Finding a crystal with a chosen volume per atom among crystals of space group P6_3mc that contain selenium

This section records a search among 15 crystals of space group P6_3mc that contain selenium for one with a volume per atom of 24.004 Å³, with a tolerance of 0.300 Å³. Candidates are calculated one after another with r2SCAN using VASP 6.6.1.

The table below gives the known mean atomic mass of each candidate.

| candidate | mean atomic mass (u) |
|---|---|
| ZnPbSeS | 95.90 |
| MgHgSe2 | 95.71 |
| Na6ZnSe4 | 47.20 |
| Hg3TeSe2 | 147.89 |
| Na6ZnSe3S | 42.94 |
| CsTaSe3 | 110.15 |
| Cd2TeSe | 107.85 |
| MgZnSe2 | 61.91 |
| CdPbSe2 | 119.39 |
| CdPbSeS | 107.66 |
| ZnSe | 72.18 |
| ZnHgSe2 | 105.98 |
| SrSnSe3 | 88.65 |
| MgPbSe2 | 97.36 |
| K6ZnSe4 | 55.99 |

For crystals of space group P6_3mc that contain selenium, previous results indicate that the mean atomic mass and the volume per atom tend to rise together, a higher mean atomic mass mostly accompanying a larger volume per atom. The next candidate is chosen with this in mind.

The first calculation, for MgHgSe2, yields 27.910 Å³. This is too high, so the next candidate has a lower mean atomic mass: K6ZnSe4, with 55.99 u. It gives 32.301 Å³. With K6ZnSe4 the result moves the wrong way, so the mean atomic mass is only a rough guide. The search continues from here. Since the result exceeds the target, Na6ZnSe3S is chosen next for its lower mean atomic mass of 42.94 u. Its value is 23.454 Å³. A linear estimate based on the last two results puts the required mean atomic mass at about 43.75 u. The nearest candidate left is Na6ZnSe4, with 47.20 u, and the calculation gives 24.117 Å³. This crystal matches the target within the tolerance and is the one sought.